Searching among crystals that contain aluminium for a given estimated Vickers hardness

Task: among 9 crystals that contain aluminium, find one with an estimated Vickers hardness of 4.33 GPa ± 0.10 GPa. Each candidate is calculated separately with LDA in CP2K 2026.2.

For every candidate, the formation energy is already available from previous calculations and is listed below.

| candidate | structure | formation energy (eV/atom) |
|---|---|---|
| AlInP2 | P3m1 | −0.40 |
| AlGa2As3 | P3m1 | −0.38 |
| AlGaInAs3 | P3m1 | −0.32 |
| AlIn2Sb2P | I-4m2 | −0.15 |
| Al2InAsP2 | P3m1 | −0.43 |
| AlN | wurtzite | −1.79 |
| Al4AsP3 | P3m1 | −0.59 |
| Al2InSbAs2 | P3m1 | −0.26 |
| AlIn2SbAs2 | P3m1 | −0.19 |

Earlier results for crystals that contain aluminium show that those with a higher formation energy mostly have a lower estimated Vickers hardness. This guides the choice of candidates.

1. The calculation for AlGa2As3, the first candidate, yields 6.77 GPa.
2. Above the target. Next is AlIn2Sb2P, whose formation energy is higher at −0.15 eV/atom, with a result of 4.37 GPa.

It meets the target 4.33 GPa, and the search ends with this crystal.